The question was at which biaxial strain in the (001) plane the density of TiMoTe4 (P4/mmm) would be 7.171 g/cm³, with a tolerance of 0.010 g/cm³. It was answered by runs with SevenNet-0 in SevenNet 0.13.0. The runs were restricted to the following settings: -1.5, -0.75, 0, +0.75 and +1.5 %.

The first run, at 0 %, gave 7.053 g/cm³. The result up to this point was too low. Because stretching a crystal usually lowers its density, the setting was changed to −0.75 %. This gave 7.109 g/cm³. The straight line through the two most recent results crossed the target near −1.58 %. At −1.5 %, the nearest available setting, the result was 7.168 g/cm³. This lay within the tolerance, and no further settings were tried.